The search here runs through 12 crystals that contain tin, looking for a volume per atom of 23.16 Å³ within 0.80 Å³. Each candidate is calculated in turn with PET-OMat-S+D3(BJ), using UPET 0.3.1.

Known values of mean atomic mass for all candidates are collected below.

| candidate | mean atomic mass (u) |
|---|---|
| KScSn2O6 (Amm2) | 42 |
| ZnSnO2 (P4mm) | 54 |
| Cs2ZnSnBr6 (I4/m) | 93 |
| HfSn3Se4S4 (Pm) | 82 |
| SnPbAs2 (R3m) | 119 |
| Cu2ZnSnSe4 (I-4) | 78 |
| Cd2GeSnP4 (I-4) | 68 |
| ZnSnN2 (R3m) | 53 |
| SnPbBr6 (R3) | 101 |
| SnSeS (P1) | 77 |
| CsSnBr3 (cubic perovskite) | 98 |
| MgSnAs2 (I-42d) | 73 |

For crystals that contain tin, earlier calculations suggest that the volume per atom is mostly larger when the mean atomic mass is higher. The choice of candidates follows that trend.

The search starts with ZnSnO2, which gives 16.60 Å³. Since the value is below the target, MgSnAs2 follows, its mean atomic mass of 73 u being higher. It returns 27.47 Å³. A straight line through the last two results puts the target at a mean atomic mass of about 65 u. Of the candidates left, Cd2GeSnP4 comes nearest (68 u), and it gives 23.71 Å³. This crystal fits, and the search ends here.